### Density of GaSb (wurtzite) as a function of biaxial strain in the (0001) plane

For GaSb (wurtzite), we look for the biaxial strain in the (0001) plane at which the density equals 5.11 g/cm³ within a tolerance of 0.01 g/cm³. The answer is found by running PBE calculations in VASP at several settings. The settings available for runs are 0, +1.2, +2.4 and +3.6 %, and each run uses exactly one of them.

The initial run is made at 0 % and gives 5.29 g/cm³. The value so far was too high, and since stretching a crystal usually lowers its density, the search moved to +2.4 %, which gave 5.10 g/cm³. That result lies close enough to the target of 5.11 g/cm³, and no further runs were needed.